**Finding the pressure that gives Ga2CdAs2 (Cmmm) a chosen lattice parameter a**

The question is what pressure brings the lattice parameter a of Ga2CdAs2 (Cmmm) to 3.7179 Å, give or take 0.0060 Å. It is settled by PBE+D3(BJ) calculations in CP2K. The choice is restricted to 0, 2, 4 and 6 GPa.

First run at 0 GPa: the result is 3.8008 Å. 2 GPa is tried next because the value so far is too high and pressure usually shortens the lattice parameters. The result is 3.7604 Å. On a linear estimate the target lies at about 4.1 GPa. The nearest setting that can be used is 4 GPa. It gives 3.7218 Å. That meets the target of 3.7179 Å within the tolerance, so no further runs are needed.